Tuning the mean nearest-neighbour distance of NiPdPt2Si4 (Pm) by pressure

The question is at which pressure the mean nearest-neighbour distance of NiPdPt2Si4 (Pm) reaches 2.349 Å, within 0.001 Å. We answer it with PET-MAD-S 1.6 calculations in UPET. Only the settings 0, 2, 4 and 8 GPa can be used here, so any value in between has to be judged from these runs.

Starting at 0 GPa, we obtain 2.376 Å. At this point the result is too high. It is known that pressure usually brings the atoms closer together. Following that, the next run uses 2 GPa, and the value there is 2.369 Å. Fitting a straight line to the last two runs gives about 7.7 GPa. The nearest available setting, 8 GPa, yields 2.349 Å. This falls inside the tolerance, so no further runs are needed. In total the search took three runs.